## The biaxial strain in the (0001) plane at which Zn3HgS4 (P3m1) reaches a target density

At which biaxial strain in the (0001) plane does the density of Zn3HgS4 (P3m1) reach 5.223 g/cm³, within 0.010 g/cm³? Stillinger-Weber calculations in LAMMPS answer this. Only -2, -1, 0, +1 and +2 % are available as settings for the runs.

We begin with -2 %. The result is 5.275 g/cm³. We know that stretching a crystal usually lowers its density. With the current value too high, this points to 0 %, which yields 5.175 g/cm³. The last two runs, joined by a straight line, reach the target near -1.0 %. The run at -1 %, the nearest setting, returns 5.225 g/cm³. We accept this result, since it falls within the tolerance around the target 5.223 g/cm³. The search ends after three runs.